Finding the pressure at which In3Sb2As (Imm2) reaches a target lattice parameter a

To find the pressure that gives In3Sb2As (Imm2) a lattice parameter a of 4.59 Å (within 0.01 Å), I ran a series of PET-OMat-S calculations in UPET. Of all the settings one might want, only 0, 1, 2 and 4 GPa can actually be computed.

The first calculation is at 2 GPa and yields 4.53 Å. The value so far is too low. Since pressure usually shortens the lattice parameters, the next setting to try is 0 GPa, which gives 4.59 Å. That counts as a match for the target, and the search is finished after two runs.